# Finding a crystal with a chosen shear modulus among crystals of space group Pmm2

The task is to find, among 12 crystals of space group Pmm2, one with a shear modulus of 75.9 GPa (within 6.0 GPa). Candidates are calculated one by one using r2SCAN in VASP 6.6.1.

We have the formation energy for all candidates from earlier calculations. They are listed here.

```
candidate   formation energy (eV/atom)
BaCaHf2O6                      -3.6844
Al4SbAs2P                      -0.5348
TiNbN2                         -1.4690
Ga4SbAs3                       -0.3768
AlInAsP                        -0.5172
AlGaPN                         -0.6275
TiMoN2                         -1.2618
AlGaIn2Sb4                     -0.2282
GaInAsP                        -0.4025
In4As3P                        -0.3852
Ga4As3P                        -0.4701
In4SbP2N                       -0.1477
```

Among crystals of space group Pmm2, a higher formation energy has mostly gone with a lower shear modulus in earlier results. That guides the choice here.

First up is TiNbN2, with a shear modulus of 180.6 GPa. The last result sits above the target. Next comes In4SbP2N, with its higher formation energy of -0.1477 eV/atom, and it gives 32.0 GPa. By a linear estimate, the target needs a formation energy of about -0.5380 eV/atom. Among the remaining crystals, Al4SbAs2P is closest at -0.5348 eV/atom. Its result is 43.0 GPa. That is too low, so next is a crystal with a lower formation energy. This is TiMoN2, at -1.2618 eV/atom, and it gives 245.3 GPa. Drawing a straight line through the last two results, the target should lie near a formation energy of -0.6530 eV/atom. The closest remaining candidate is AlGaPN (-0.6275 eV/atom), which gave 74.8 GPa. That fits the target of 75.9 GPa. The crystal is found after five runs.